We look among 12 crystals that contain titanium for one whose minimum direct gap is 2.305 eV, to within 0.080 eV. Each candidate is calculated separately with WC in SIESTA 5.4.2.

Known formation energies of the candidates, from earlier calculations:

| candidate | structure | formation energy (eV/atom) |
|---|---|---|
| Zr2TiSiO8 | I-4 | -3.328 |
| HfTiPb2O6 | P4/mmm | -2.544 |
| Mg2TiGeO6 | C2/m | -2.545 |
| ZrTi2Pb3O9 | Pmm2 | -2.527 |
| ZrTiPb2O6 | R3m | -2.553 |
| Sr2TiPbO6 | Fm-3m | -2.613 |
| Ti2N2O | I4/mmm | -2.223 |
| SrTi2PbO6 | P4mm | -2.923 |
| TiO2 | P4_2/nmc | -3.235 |
| Zr2HfTiS8 | P-42m | -1.508 |
| TiZn2GeO6 | R3 | -2.178 |
| Ti3Se2O4 | C2 | -2.288 |

Among crystals that contain titanium, a higher formation energy has mostly gone with a smaller minimum direct gap in earlier results, so the search uses that. The first run, for Ti3Se2O4, gives 1.379 eV. Too low, so we go to a lower formation energy: SrTi2PbO6 (-2.923 eV/atom), which gives 2.344 eV. That matches the target of 2.305 eV, so this crystal is the one, found after two runs.